Target: a Young's modulus of 144.3 GPa for SiGe (wurtzite), within 0.4 GPa. The setting varied is biaxial strain in the (0001) plane, and each run uses PBEsol in Quantum ESPRESSO. The available settings are limited to -2.4, -1.6, -0.8 and 0 %.

A first run at 0 % yields 138.9 GPa.

An extreme setting was tried first and gave too low a value. The remaining options all lie on one side, so -0.8 % comes next: 141.8 GPa.

From the last two runs, a linear estimate places the target at roughly -1.49 %. The run at -1.6 %, the nearest setting, yields 144.4 GPa.

This is within the tolerance, so the search ends.